### Adjusting strain along [110] under uniaxial stress to reach a target maximum zone-centre phonon frequency without LO shift for InP (zinc blende)

This section describes a search for the strain along [110] under uniaxial stress at which the calculated maximum zone-centre phonon frequency without LO shift of InP (zinc blende) equals 339.66 cm⁻¹ within 0.60 cm⁻¹. All runs used GFN1-xTB as implemented in tblite. Runs are available at -3, -2, -1 and 0 % and at no other settings.

The initial setting of 0 % results in 332.72 cm⁻¹.

An undershoot at the very first run, which used the outermost setting, leaves a single direction open. Moving one step in that direction, to -2 %, gives 338.31 cm⁻¹.

This moves towards the target but does not reach it. Continuing in the same direction to -3 % yields 341.15 cm⁻¹.

No available setting meets the tolerance. The target, 339.66 cm⁻¹, lies between the results for the neighbouring settings -3 % and -2 %, of which -2 % comes closer, at 338.31 cm⁻¹. Interpolating linearly between them places the target at approximately -2.5 %.